Search across crystals with the antifluorite structure for a given density

Among 9 crystals with the antifluorite structure, we look for one whose density lies within 0.20 g/cm³ of 4.02 g/cm³. The calculations use VASP at the HSE06 level, one candidate at a time. For all candidates, the mean atomic mass is available in advance:

| candidate | mean atomic mass (u) |
|---|---|
| Al2Cu | 39 |
| Cu2Ge | 67 |
| Pd2Si | 80 |
| Mg2Si | 26 |
| Pt2Si | 139 |
| Al2Ru | 52 |
| Ni2Si | 48 |
| Al2Co | 38 |
| Rb2O | 62 |

The choice of candidate is guided by earlier results for crystals with the antifluorite structure: in these, the mean atomic mass and density mostly rise together, so a higher mean atomic mass points to a higher density. The first candidate is Al2Ru, with a calculated density of 5.27 g/cm³. Since the value is too high, Al2Cu is tried next because of its lower mean atomic mass of 39 u. Its result is 4.09 g/cm³. This is the crystal the search was looking for, so it ends here.